To find a crystal among 9 crystals of space group P3m1 with a band gap of 1.03 eV (within 0.02 eV), I calculated candidates one at a time using HSE06@PBE in GPAW. For the structures themselves, a prior relaxation with r2SCAN+D3(BJ) was used.

Each candidate's mean atomic mass is already available and listed here.

| candidate | mean atomic mass (u) |
|---|---|
| In4TeSe2S | 97.11 |
| Ga4TeSe2S | 74.56 |
| GaInTe2 | 109.94 |
| Al4TeSe2S | 53.19 |
| Ga6In2Se5S3 | 71.19 |
| GaIn3Te2S2 | 91.69 |
| Mo2SeS3 | 61.18 |
| MoSeS | 68.99 |
| Zr2Sn2SeS7 | 60.27 |

Earlier results for crystals of space group P3m1 show that those with a higher mean atomic mass mostly have a smaller band gap, which helps guide the choice.

1. For In4TeSe2S, the first candidate, the calculation gives 0.84 eV.
2. Since the result is below the target, I picked Ga4TeSe2S, with a lower mean atomic mass of 74.56 u, and got 1.04 eV.

With that, the search is over, since this crystal meets the target within tolerance.